PBEsol calculations in the unnamed plane-wave code are used to identify, among 11 crystals of space group P6/mmm, a crystal whose basal-plane phonon-limited resistivity at 300 K equals 14.5 μΩ cm within 2.0 μΩ cm. One candidate is calculated at a time.

The following table lists the candidates together with their Drude plasma energy, taken from earlier calculations.

```
candidate  Drude plasma energy (eV)
SrGa2                          3.89
YCu5                           5.74
Ti                             3.30
CaPd5                          5.08
CaZn5                          6.19
CoSn                           4.31
LaZn5                          4.15
AlB2                           9.04
Cu2Mo                          5.36
MgB2                           7.13
LaCu5                          4.94
```

Among crystals of space group P6/mmm, a lower basal-plane phonon-limited resistivity at 300 K has mostly been found together with a higher Drude plasma energy in earlier work. The selection is guided accordingly. The first candidate, LaZn5, yields a basal-plane phonon-limited resistivity at 300 K of 35.7 μΩ cm. As the result is too high, CaZn5 is calculated next, its Drude plasma energy of 6.19 eV being higher. It yields 13.9 μΩ cm. This result is within the tolerance, so this crystal was identified as the one sought.